Adjusting thickness of a film with (100) faces to reach a chosen band gap in Cs2SnBrCl5 (I4mm)

The question is at which thickness of a film with (100) faces the band gap of Cs2SnBrCl5 (I4mm) comes to 2.569 eV, within 0.020 eV. The runs use PBEsol in Quantum ESPRESSO 7.5. Calculations can be done at 3.7, 7.4, 11.1 and 14.8 Å and at no other setting.

The first run, at 14.8 Å, gives 2.309 eV.

The value from the first run is too low. That run used an extreme setting, so only one direction is left. We take 7.4 Å next. The result is 2.573 eV. The setting 7.4 Å gives 2.573 eV, which meets the target. The search used two runs.